**TaNbP2 (Imm2): setting the transverse strain by changing the strain along [100] under uniaxial stress**

This search looks for the strain along [100] under uniaxial stress at which the transverse strain of TaNbP2 (Imm2) comes to -0.34 %, within 0.03 %. Each run uses PBE in GPAW. Only the values -1, -0.5, +0.5 and +1 % can be sampled in the calculations.

The first run, at -0.5 %, gives 0.16 %. The last value was too high. It is known that a crystal that is stretched in one direction usually shrinks across it. This points to +0.5 % as the next setting. The run gave -0.17 %.

The last two runs, joined by a straight line, point to about +1.02 %. At +1 %, the nearest available setting, the result is -0.33 %. The result is within the tolerance, so the search stops. In total we made three runs.